Finding the strain along [100] under uniaxial stress that gives NaGaSi2O6 (C2/c) a chosen minimum direct gap

In this search, the setting that changes is the strain along [100] under uniaxial stress, and the goal is a minimum direct gap of 7.04 eV for NaGaSi2O6 (C2/c), within 0.01 eV. All runs use GLLB-SC in GPAW. The crystal structures used here had been relaxed beforehand with a different method, PBE. Only the following settings can be computed: 0, +0.75, +1.5 and +2.25 %.

Starting at 0 %, the calculation returns 7.20 eV. The first run already used a setting at one end of the available range, and its result came out too high. That leaves only settings on one side to try, so the next run uses +0.75 %. It gives 7.15 eV. If the result changed in a straight line, the target would lie at about +2.40 %. The run at +2.25 %, the nearest available setting, gives 7.05 eV. The target of 7.04 eV has now been reached closely enough, and the search finishes after three runs.

For reference, all the runs mentioned so far are collected here in the order they were made.

| strain (%) | minimum direct gap (eV) |
|---|---|
| 0 | 7.20 |
| 0.75 | 7.15 |
| 2.25 | 7.05 |